This section follows a search through 13 crystals that contain caesium for a minimum direct gap of 4.99 eV, with a tolerance of 0.10 eV, where each candidate was calculated in turn with PBE in VASP 6.6.1. The geometries were taken from an earlier relaxation with r2SCAN. Known values of the mean atomic mass for all candidates are collected in the following table.

| candidate | structure | mean atomic mass (u) |
|---|---|---|
| CsNaPdI2Br4 | I-4m2 | 92.9 |
| CsInMoS4 | F-43m | 67.4 |
| Cs2InAgF6 | Fm-3m | 60.2 |
| CsLiMoS4 | F-43m | 52.0 |
| CsAgMoS4 | F-43m | 66.4 |
| Cs2PdF6 | Fm-3m | 54.0 |
| Cs2PtI6 | Fm-3m | 135.8 |
| Cs2InAgBr6 | Fm-3m | 96.8 |
| Cs2SnI5Br | I4mm | 122.1 |
| Cs2NaInCl6 | Fm-3m | 61.6 |
| CsCuMoS4 | F-43m | 60.1 |
| Cs2InAgCl6 | Fm-3m | 70.1 |
| Cs2TiF6 | P-3m1 | 47.5 |

The choice of candidates was guided by a trend seen earlier for crystals that contain caesium: where the mean atomic mass is higher, the minimum direct gap is mostly smaller. For Cs2NaInCl6, the first candidate, the calculated minimum direct gap is 3.12 eV. The value is too low, which points to a crystal with a lower mean atomic mass, and Cs2TiF6, whose mean atomic mass is 47.5 u, yields 4.99 eV. This is the crystal that was sought, and the search ends here.